## Searching crystals that contain chlorine for a target volume per atom

To identify which of 10 crystals that contain chlorine has a volume per atom of 22.4 Å³ within 0.6 Å³, we calculate the candidates one at a time with PET-MAD-S 1.6 in UPET 0.3.1.

The following table gives the mean atomic mass of each candidate, available before the search.

| candidate | structure | mean atomic mass (u) |
|---|---|---|
| Co2NCl | P-4m2 | 42 |
| Ag2BrCl | Imma | 83 |
| NaAsNCl | R3m | 37 |
| CsCl | zinc blende | 84 |
| SrCaPCl | P4/mmm | 49 |
| LiCuBrCl | R3m | 46 |
| Rb2ClF | P4/mmm | 56 |
| Cs2AgAsCl6 | Fm-3m | 66 |
| PdPtCl8 | Imm2 | 59 |
| Cs2NaSbCl6 | Fm-3m | 62 |

The choice follows a trend from earlier results for crystals that contain chlorine: those with a higher mean atomic mass mostly show a larger volume per atom.

1. We start with Cs2AgAsCl6, whose volume per atom comes out at 28.4 Å³.
2. Since the result is too high, the next candidate has a lower mean atomic mass. For PdPtCl8 (59 u), we obtain 22.7 Å³.

This crystal meets the requirement, and no further candidates need checking.